The question for CaTi2PbO6 (P4mm) is at which pressure its mean nearest-neighbour distance reaches 2.019 Å, within 0.001 Å. We answer it with MACE-MPA-0 calculations in MACE 0.3.16. Only the settings 0, 2.5, 5, 7.5 and 10 GPa are available for runs.

The search begins at 0 GPa, with a result of 1.981 Å. The first run already used the setting at the end of the range, and its value came out too low. Only settings on one side remain, so the next run used 5 GPa, which gave 2.013 Å. The last step went the right way but not far enough, so the next run is at 7.5 GPa, further on. It gives 2.016 Å. Drawing a straight line through the last two results puts the target at roughly 10.0 GPa. The next run was therefore at 10 GPa, the nearest available setting, and gives 2.019 Å. This result is inside the tolerance, so the search is complete.